## Finding the biaxial strain in its plane at which WTe2 (single layer) reaches a target ionisation energy

To answer at which biaxial strain in its plane the ionisation energy of WTe2 (single layer) reaches 4.994 eV within 0.010 eV, runs with r2SCAN in GPAW are carried out. Only the settings 0, +1, +2 and +3 % were available for the runs.

A first run is made at 0 % and gives 4.872 eV. Because the opening run already used the outermost setting and came out too low, the search could move in one direction only. The next run used +1 %, with the result 4.918 eV.

A straight line through the last two runs reaches the target at about +2.7 %. The nearest available setting is +3 %, and it gives 5.018 eV. Since the results at +1 % and +3 % bracket the target, +2 % is tried next and gives 4.967 eV. The search ends without a match. Between +2 % and +3 %, which are neighbours among the available settings, the result passes the target of 4.994 eV, yet both values stay outside the tolerance. Of the two, +3 % comes closest, at 5.018 eV, and linear interpolation places the target near +2.5 %.